Here we search 15 crystals that contain tungsten for one with an elastic constant C33 of 66 GPa, accepting a deviation of 1 GPa. The calculations, made one candidate at a time, use rVV10 in the unnamed plane-wave code.

The following table gives the formation energy for every candidate. These values were obtained in earlier calculations.

<table>
<tr><th>candidate</th><th>formation energy (eV/atom)</th></tr>
<tr><td>TaWSe4 (P-3m1)</td><td>−0.58</td></tr>
<tr><td>WSe2 (R3m)</td><td>−0.46</td></tr>
<tr><td>WTe2 (P6_3/mmc)</td><td>0.03</td></tr>
<tr><td>NbWSe4 (P-6m2)</td><td>−0.62</td></tr>
<tr><td>Ti3WTe8 (P-6m2)</td><td>−0.39</td></tr>
<tr><td>NbWMo2S8 (P-6m2)</td><td>−0.99</td></tr>
<tr><td>TaWS4 (P-3m1)</td><td>−1.01</td></tr>
<tr><td>W4TeS7 (P3m1)</td><td>−0.75</td></tr>
<tr><td>WMoTe2Se2 (P-6m2)</td><td>−0.29</td></tr>
<tr><td>TaW3Se2S6 (P3m1)</td><td>−0.83</td></tr>
<tr><td>NbWTe4 (P-6m2)</td><td>−0.16</td></tr>
<tr><td>TaWTe4 (P-3m1)</td><td>−0.10</td></tr>
<tr><td>W3MoTe8 (P-6m2)</td><td>−0.02</td></tr>
<tr><td>WO2 (R3m)</td><td>−2.02</td></tr>
<tr><td>Ag2WSe4 (I-42m)</td><td>−0.15</td></tr>
</table>

For crystals that contain tungsten, earlier results suggest a simple rule: where the formation energy is higher, the elastic constant C33 is mostly lower. We let this rule guide the search.

Our starting candidate is TaWSe4, whose elastic constant C33 is found to be 58 GPa. Because this is too low, the next run is for TaWS4, a crystal with a lower formation energy (−1.01 eV/atom). It yields 59 GPa. The result falls short of the target. Following the rule of thumb, we move to a lower formation energy and calculate WO2, whose formation energy is −2.02 eV/atom. The result is 66 GPa. Since the value lies within the tolerance, this is the crystal we set out to find. In total the search required three runs.